The task is to find the uniaxial strain along x at which Ru (hcp) has a pressure of -6.2 GPa, within 0.4 GPa. The runs use r2SCAN in the unnamed code. The set of possible settings is fixed. It consists of +0.5, +1, +1.5, +2, +2.5 and +3 %.

A first calculation at +1.5 % yields -4.7 GPa. Because stretching a crystal lowers the pressure in it and the current value is too high, the next setting to try is +3 %. This yields -8.8 GPa. By a linear estimate the target lies near +2.05 %. The nearest setting available is +2 %. Result: -6.1 GPa. The result is close enough to the target -6.2 GPa. No further run is needed.